The question is which biaxial strain in the (001) plane brings the density of MnFeNi3Pt3 (P-4m2) to 13.977 g/cm³, within 0.040 g/cm³. Calculations with MACE-MPA-0 in MACE answer it. The available settings are -3, -1.5, 0, +1.5 and +3 %. No others can be run.

First setting: 0 %. Result: 13.571 g/cm³. The value so far is too low. It is known that stretching a crystal usually lowers its density. This points to -1.5 %. The run there gave 13.768 g/cm³. The linear estimate from the last two runs is about -3.1 %. The closest setting on offer is -3 %. The result is 13.979 g/cm³. This matches the target within the tolerance. The search ends here.